At which biaxial strain in the (0001) plane does In2Ni3Au (P6/mmm) have a volume per atom of 15.840 Å³? We accept a deviation of 0.030 Å³. The calculations use PBEsol in GPAW. Only the settings -2.4, -1.6, -0.8 and 0 % can be used for the runs.

The first run is at -0.8 %. It gives 16.181 Å³. The current value is too high. Because stretching a crystal usually gives it more volume, the next setting is -2.4 %. This run gives 15.835 Å³. That meets the target of 15.840 Å³. No more runs are needed. An interpolation between the runs puts exactly 15.840 Å³ at about -2.377 %.